Search among crystals of space group Pnma for a given band gap

Which of 12 crystals of space group Pnma comes to a band gap of 0.80 eV, within 0.07 eV? Calculations with PBE+D3 in CP2K, made one candidate at a time, answer this. I list below the volume per atom of the candidates, as known from earlier calculations.

\begin{tabular}{lr}
\hline
candidate & volume per atom (Å³) \\
\hline
In2Se3 & 30.436 \\
Sb2S3 & 24.814 \\
BiSCl & 26.470 \\
HgO & 17.596 \\
SbSeBr & 29.846 \\
LaSi & 25.256 \\
BiSBr & 28.088 \\
InBiO3 & 14.285 \\
Bi2Se3 & 29.019 \\
MgGeO3 & 9.612 \\
SrCO3 & 13.370 \\
InSeBr & 31.532 \\
\hline
\end{tabular}

The choice was guided by earlier results for crystals of space group Pnma, in which a larger volume per atom mostly came with a smaller band gap. I began with BiSCl, which gave 1.71 eV. With the result too high, a larger volume per atom was called for, and In2Se3 (30.436 Å³) came next, giving 0.78 eV. That places the crystal within the tolerance, and the search among the candidates ended there.